Here's the question: at which strain along [001] under uniaxial stress does the volume per atom of V6SiAs (Pm-3) reach 12.636 Å³, to within 0.006 Å³? We answer it with PET-OMAD-S calculations in UPET. Before guessing, remember that the setting can only be -1.5, -1, -0.5 and 0 %, because those are the runs we are able to do.

At -1.5 %, the first calculation comes out at 12.559 Å³.
We are too low at this point. The physics helps here: stretching a crystal usually gives it more volume. So we move to -0.5 %, and that gives 12.618 Å³.
Put a straight line through the last two results and it crosses the target around -0.19 %. The closest setting on offer is 0 %, which gives 12.648 Å³.
Neither -0.5 % nor 0 % gets within the tolerance, even though 12.636 Å³ lies between their results and they are neighbouring settings. So no setting fits. 0 % is the nearer one at 12.648 Å³, and a straight-line estimate gives about -0.20 %.